# Finding the pressure that gives KBr (rock salt) a chosen minimum direct gap

For KBr (rock salt), we look for the pressure at which the minimum direct gap equals 4.984 eV within 0.030 eV. Each run uses PBEsol in VASP. Our calculations admit no settings other than 0, 1.5, 3 and 6 GPa.

We start the search at 0 GPa, which gives 4.328 eV. The search begins at one end of the available settings. The result lies below the target, which points the search inward. The run with 3 GPa follows and gives 4.707 eV. The last two runs, joined by a straight line, point to roughly 5.2 GPa. We choose 6 GPa, the nearest available setting, and find 4.982 eV. With this value inside the tolerance, the search stops. It takes three runs in all.